At what biaxial strain in the (001) plane does the mean nearest-neighbour distance of Ba3Ge4 (Cmmm) reach 2.9128 Å, within 0.0007 Å? Calculations with PET-MAD-S 1.6 in UPET answer this. Calculations can be run at -1.5, -1, -0.5 and 0 % and at no other settings.

At 0 %, the first result is 2.9148 Å.

The last result was too high. The choice of the next setting follows from the fact that stretching a crystal usually moves its atoms apart. That setting is −1 %. It yields 2.9080 Å.

The last two points, joined by a straight line, meet the target at about −0.29 %. The closest setting on offer is −0.5 %. There the value is 2.9114 Å.

The target of 2.9128 Å is bracketed by −0.5 % and 0 %. These are adjacent settings. Neither result lies within the tolerance. −0.5 % gives the closest value, 2.9114 Å. On a straight line between the two, the target is reached at about −0.29 %.